Finding a crystal with a chosen minimum direct gap among crystals of space group R-3m

We have 15 crystals of space group R-3m and want one with a minimum direct gap of 2.032 eV, give or take 0.100 eV. The minimum direct gap is calculated with PBEsol, using VASP 6.6.1, for one crystal at a time.

Before starting, it helps to look at what is already known. The formation energy of each candidate has been calculated before and is given below.

| candidate | formation energy (eV/atom) |
|---|---|
| B4C | -0.034 |
| AuIrS2 | -0.350 |
| RbLuTe2 | -1.303 |
| Li3AgCl4 | -1.499 |
| Sr3Nb2O8 | -2.980 |
| Zn2AlGa3O8 | -2.095 |
| KLiSb2F12 | -2.560 |
| KBiTe2 | -0.598 |
| LiGaS2 | -0.926 |
| Hf5SiN8 | -1.537 |
| Y2ScAlN4 | -1.669 |
| Sc2Ga2InN5 | -0.827 |
| BaSrBr2F2 | -2.881 |
| BaZnC2O6 | -1.904 |
| Ge5SnN8 | -0.063 |

Among crystals of space group R-3m, a higher formation energy has mostly gone with a smaller minimum direct gap in earlier results. This tells us where to look first.

The search starts at KBiTe2, and the minimum direct gap we obtain is 1.256 eV. Too low. We therefore choose RbLuTe2, with a lower formation energy of -1.303 eV/atom, and obtain 1.983 eV. This crystal is the one we were looking for, since its result lies within the tolerance of the target.